The task is to pick from 13 crystals of space group Imm2 that contain sulfur one whose formation energy is -0.20 eV/atom, to within 0.04 eV/atom. I run r2SCAN calculations in the unnamed code for one candidate after another.

The table below shows the volume per atom for every candidate, taken from earlier calculations.

```
candidate  volume per atom (Å³)
Hg3SeS2                  27.164
Cd5Se4S                  28.112
K4HfCS6                  28.892
ScGa2InS6                21.528
In2Se2S                  29.013
Hg5TeSe3S                29.953
BeHg2S3                  21.397
Cd2HgSeS2                26.704
MgZn4S3O2                16.301
Al2W2S5O3                15.379
MgZn4S4O                 18.017
Cd3TeSeS                 29.613
MgCd2SeS2                25.571
```

In earlier results for crystals of space group Imm2 that contain sulfur, the formation energy is mostly higher when the volume per atom is larger. This tells me which candidate to try.

My first choice is BeHg2S3, which gives -0.52 eV/atom. To bring the value up I need a larger volume per atom, so I calculate MgCd2SeS2 (25.571 Å³) and find -1.06 eV/atom. With MgCd2SeS2 I went further from the target, contrary to the rule of thumb. The volume per atom alone does not decide the matter, and I go on. Since that falls short, I pick Hg5TeSe3S, with the larger volume per atom of 29.953 Å³. Its result is -0.23 eV/atom. This crystal meets the requirement, and the search ends.